Target: a band gap of 3.82 eV, within 0.10 eV. Candidates: 10 crystals that contain selenium. Method: HSE06@PBE in GPAW 26.7.0, one crystal per run. Before these calculations, all structures had been relaxed with PBEsol. The candidates and their known mean atomic mass are listed below.

| candidate | mean atomic mass (u) |
|---|---|
| ZrHf3Se8 (P-42m) | 104.9 |
| Mg3ZnCd2Se6 (Cm) | 69.7 |
| Cd3Se3O10 (P2_1) | 45.9 |
| ZnCd2SeS2 (P3m1) | 72.2 |
| Cs5NaSe3 (P-62m) | 102.7 |
| Zn2SeS (Ima2) | 60.4 |
| Mg4Te3Se (Pm) | 69.9 |
| Mg3HgSeS3 (P3m1) | 56.1 |
| Zn4HgSe2S3 (Cm) | 71.6 |
| Mg3Hg5SeS7 (P3m1) | 86.2 |

Earlier results for crystals that contain selenium show that those with a higher mean atomic mass mostly have a smaller band gap. We use this to guide the choice of the next candidate.

Run 1: ZnCd2SeS2, giving 1.58 eV. Too low. We move to a crystal with a lower mean atomic mass, namely Cd3Se3O10 (45.9 u), which gives 4.89 eV. According to a straight line through the two most recent results, the target corresponds to a mean atomic mass of about 54.4 u. The candidate closest to this value is Mg3HgSeS3, with 56.1 u, and it produces 2.27 eV. The search ends without a result. Its guiding rule points to a mean atomic mass in the range 45.9 u to 56.1 u, but the list of untried candidates contains nothing in that range. For reference, the closest value obtained was 4.89 eV, for Cd3Se3O10.